## Finding the strain along [100] under uniaxial stress that sets the transverse strain of Ge3SnO8 (C2/m)

Worked exercise: using PET-OMAD-S+D3(BJ) in UPET 0.3.1, determine the strain along [100] under uniaxial stress for which the transverse strain of Ge3SnO8 (C2/m) equals −0.6 % to within 0.1 %. Runs are available at -2, -1, +1 and +2 % only, so the answer must be sought among these settings.

We begin at −2 % and obtain 0.6 %. It is known that a crystal that is stretched in one direction usually shrinks across it. With the present result too high, that points us towards −1 %, and the calculation there gives 0.3 %. A straight line through the last two runs reaches the target at about +2.0 %. The nearest available setting is +2 %, which gives −0.6 %. This meets the target of −0.6 % within the tolerance, and the search ends after three runs.